Goal: find the biaxial strain in the (0001) plane that gives Cd2PI (P3m1) a mean nearest-neighbour distance of 2.6205 Å, to within 0.0010 Å. Each run is a rev-vdW-DF2 calculation in VASP. The available settings are -2.4, -1.6, -0.8 and 0 %. No other settings can be run.

First run: −1.6 %, giving 2.6068 Å. The current value is too low, and stretching a crystal usually moves its atoms apart. We therefore try −0.8 % and get 2.6140 Å. The linear estimate is about −0.08 %. We use 0 %, the nearest setting, and obtain 2.6212 Å. This is within the tolerance, so the search ends.

Here are all the runs, in the order they were carried out.

```
strain (%)  mean nearest-neighbour distance (Å)
−1.6                                     2.6068
−0.8                                     2.6140
0                                        2.6212
```